This entry seeks the pressure at which KNaH4N2 (Pm) has a density of 1.98 g/cm³. A deviation of 0.02 g/cm³ is accepted. The runs use r2SCAN in VASP. Only the settings 0, 1.5, 3 and 4.5 GPa are available for runs.

The search starts at 0 GPa. The value there is 1.61 g/cm³. The value so far is too low. It is known that pressure raises the density. The next setting is chosen on the side this points to. That setting is 1.5 GPa. It gives 1.78 g/cm³.

A linear estimate from the last two runs puts the target near 3.3 GPa. The run is made at 3 GPa, the closest setting. The result is 1.90 g/cm³. A straight line through the last two runs reaches the target at about 4.0 GPa. The nearest available setting is 4.5 GPa. It gives 1.98 g/cm³. This lies within the tolerance, and the search ends.